## Setting the pressure to reach a wanted band gap for MoSeS (R3m)

The task: find the pressure at which MoSeS (R3m) has a band gap of 0.436 eV, give or take 0.010 eV. Each trial is an LDA calculation run in CP2K 2026.2. Only the settings 0, 1, 2, 3 and 4 GPa are open to us, so we work with these.

We start at 2 GPa. The result is 0.495 eV.

We are above the target and need a second point to find the direction. At 3 GPa, the result is 0.442 eV.

We are within the tolerance now, and the search stops.